We want to find the uniaxial strain along z at which the volume per atom of WSi2 (I4/mmm) reaches 13.75 Å³, within 0.02 Å³. To answer this, we run PBEsol calculations in the unnamed code. For this question, results are available only for -3, -2.5, -2, -1.5, -0.5, 0, +0.5, +1.5, +2, +2.5 and +3 %.

The first run, at +1.5 %, gives 13.56 Å³.

The result is too low. Physics helps with the next choice here: stretching a crystal usually gives it more volume. Following this, we move to +2 %, which gives 13.63 Å³.

If we draw a straight line through the last two results, it meets the target near +2.86 %. We therefore run at +3 %, the closest available setting, and obtain 13.76 Å³.

With this, the target of 13.75 Å³ is met within the tolerance, and we stop.

The table below lists all the runs described above, in the order in which they were carried out.

| strain (%) | volume per atom (Å³) |
|---|---|
| 1.5 | 13.56 |
| 2 | 13.63 |
| 3 | 13.76 |